This search looks for a crystal with a work function of 4.5 eV, within 0.1 eV, among 10 films with (110) faces. Each candidate is calculated separately with PBEsol as implemented in the unnamed plane-wave code.

Values of mean nearest-neighbour distance for the candidates, as obtained in earlier calculations, are collected below.

| candidate | crystal structure | film | mean nearest-neighbour distance (Å) |
|---|---|---|---|
| WO2(110) | P4_2/mnm | 14.0 Å | 1.952 |
| NaAuPb(110) | Fmmm | 4.9 Å | 2.848 |
| TiAlFe2(110) | – | 8 Å, Ti at the surface | 2.464 |
| Ta8Au(110) | I4/mmm | 13.6 Å | 2.797 |
| Ru(110) | fcc | 4.0 Å | 2.487 |
| Na11Ag4Bi5(110) | – | 13 Å, Ag at the surface | 3.055 |
| BeNi(110) | CsCl type | 7.3 Å | 2.214 |
| NiW(110) | P4/mmm | 5.6 Å | 2.547 |
| YPt2Ge2(110) | P4/nmm | 6.3 Å | 2.571 |
| RuSi(110) | CsCl type | 10.3 Å | 2.470 |

Among films with (110) faces, a larger mean nearest-neighbour distance has in earlier results mostly gone with a smaller work function, and the choice is made accordingly.

Starting with Na11Ag4Bi5(110), the calculated work function is 3.7 eV. Since the value falls short of the target, the search moves to a smaller mean nearest-neighbour distance and takes YPt2Ge2(110) (2.571 Å). Its result is 4.3 eV. From the last two results, a linear estimate locates the target at a mean nearest-neighbour distance of about 2.410 Å. TiAlFe2(110), at 2.464 Å, is the closest candidate left and gives 4.9 eV. A straight line through the last two results places the target at a mean nearest-neighbour distance of about 2.535 Å. Of the remaining candidates, NiW(110) comes closest, at 2.547 Å, and gives 4.5 eV. This meets the target within the tolerance, and the crystal sought is thus identified.